At which biaxial strain in the (0001) plane does the in-plane stress of MgGeN2 (R-3m) reach -9.3 GPa, within 1.0 GPa? Calculations with PBEsol in VASP answer this. Settings other than -2, -1, +1 and +2 % are not available.

Starting at +2 % gives 10.1 GPa. So far the value is too high, and more stretching needs more tensile stress. This points to +1 %, which gives 5.3 GPa.

A linear estimate from the last two runs puts the target near -2.0 %. The closest setting available is -2 %, which gives -12.3 GPa. With the target between the results at -2 % and +1 %, the next run at -1 % gives -5.9 GPa. The search ends without a match. Settings -2 % and -1 % are neighbours whose results bracket -9.3 GPa, yet both fall outside the tolerance. Closest is -2 %, at -12.3 GPa, and a straight line between the two results meets the target near -1.5 %.